The runs below search for the share of Br replaced by Cl that gives CsScBr3 (cubic perovskite) a volume per atom of 26.00 Å³, allowing 0.20 Å³ either way. They were done with PBEsol in GPAW. Within this data set, results can only be looked up at 0, 33.3, 66.7 and 100 %.

A first run is made at 66.7 %. It gives 27.48 Å³. The result lies above the target. To learn which way to go, a second run is made at 100 %, giving 25.87 Å³.

That lies close enough to the target of 26.00 Å³, so no further runs are needed. If one interpolates between the runs, a value of exactly 26.00 Å³ corresponds to about 97.3 %.